The aim is to find the pressure that gives Ti2SiGe (Pmmm) a lattice parameter a of 3.64 Å, to within 0.01 Å. We run calculations with PBEsol in CP2K 2026.2 to find it. Only the following settings are possible for the runs: 0, 5, 10 and 20 GPa.

We start at 20 GPa. The result is 3.53 Å. The result was too low, so the setting had to change. From physics, pressure usually shortens the lattice parameters. This points to 5 GPa, which gave 3.60 Å.

The last two runs give a linear estimate of about -3.6 GPa. The nearest available setting is 0 GPa. It gives 3.64 Å. This is within the tolerance of the target, so the search ends.